We require a crystal, from 13 films that contain selenium, whose minimum direct gap is 0.954 eV (tolerance 0.040 eV). Each candidate is calculated in turn with GPAW at the PBE level.

For each candidate, the mean nearest-neighbour distance from previous calculations is tabulated below.

```
candidate,crystal structure,film,mean nearest-neighbour distance (Å)
Ge3TeSeS(010),Cm,4.0 Å,2.537
MgHg2Te2Se(100),I-4m2,6.9 Å,2.738
Sn2Sb2Se5(010),Cm,11.8 Å,2.668
Li3PSe4(100),I-42m,11.9 Å,2.332
MgZn2SeS2(100),I-4m2,4.0 Å,2.315
HgSe(10-10),P3_221,12.4 Å,2.501
Na3PSe4(001),P-42_1c,11.2 Å,2.521
Ga2SeS2(100),Imm2,5.6 Å,2.268
Pb3TeSe2(100),Immm,9.6 Å,3.023
ZrGeSeO3(001),–,"11 Å, Se at the surface",1.960
Sn2SeS(11-20),R-3m,8.4 Å,2.694
In2SeS2(100),C2,9.9 Å,2.545
Ga2Se3(010),Cc,18.0 Å,2.409
```

Among films that contain selenium, a larger mean nearest-neighbour distance has generally gone with a smaller minimum direct gap in earlier results, and the search is steered accordingly.

1. First candidate: Li3PSe4(100), giving a minimum direct gap of 1.456 eV.
2. Since the value is too high, the search moves to a larger mean nearest-neighbour distance and takes In2SeS2(100) (2.545 Å), which yields 0.948 eV.

The result lies within tolerance of the target of 0.954 eV, so the search closes with this crystal.